## Finding the thickness of a hydrogen-capped film with (10-10) faces that gives C (P6_3/mmc) a chosen minimum direct gap

Suppose we need the minimum direct gap of C (P6_3/mmc) to be 2.86 eV, to within 0.02 eV. At which thickness of a hydrogen-capped film with (10-10) faces does that happen? Calculations with vdW-DF in SIESTA can tell us. As a preparation step, all crystal structures were relaxed with PBE. For this question, the allowed settings are 4.4, 8.7, 13.1 and 17.4 Å. A run at any other setting is not possible.

As a first run, we take 8.7 Å. This gives 3.06 eV. That is too high. With only one run, we do not yet know which way to go, so a second run is made at 13.1 Å. It gives 2.92 eV. The direction was right, yet the step was too small. Going on to 17.4 Å gives 2.85 eV. This result is close enough to the target of 2.86 eV, and the search stops here after three runs.